Out of 9 crystals that contain zinc, one with a density of 6.4 g/cm³ is wanted, within 0.1 g/cm³. The density of each candidate is calculated separately, with PBE in VASP 6.6.1. The table below lists the mean atomic mass of each candidate, which is already known.

| candidate | structure | mean atomic mass (u) |
|---|---|---|
| ZnO | I4_1md | 40.69 |
| RbZn2 | P4/nmm | 72.08 |
| YZn3Hg | Pm-3m | 97.13 |
| ZnOsTe | P4/nmm | 127.74 |
| Zn2CdTe3 | I4/mmm | 104.33 |
| ZnS | I-43m | 48.72 |
| ZnMoP | P6_3/mmc | 64.10 |
| Mg3Zn2O | R-3m | 36.61 |
| ZnBe3Se | Pmmn | 34.28 |

Since earlier results for crystals that contain zinc mostly pair a higher mean atomic mass with a higher density, the mean atomic mass of each candidate serves as a guide to its density.

1. First, RbZn2 is calculated, giving 3.8 g/cm³.
2. Since the value is too low, the next choice is Zn2CdTe3, with a higher mean atomic mass of 104.33 u. The result is 6.1 g/cm³.
3. That is too low. A candidate with a higher mean atomic mass is needed, so ZnOsTe (127.74 u) comes next and gives 11.1 g/cm³.

After three runs, the search ends without a match. The results so far, together with the rule that guided the search, place the wanted crystal at a mean atomic mass between 104.33 u and 127.74 u. None of the remaining candidates falls in that range. The closest result was that of Zn2CdTe3, at 6.1 g/cm³.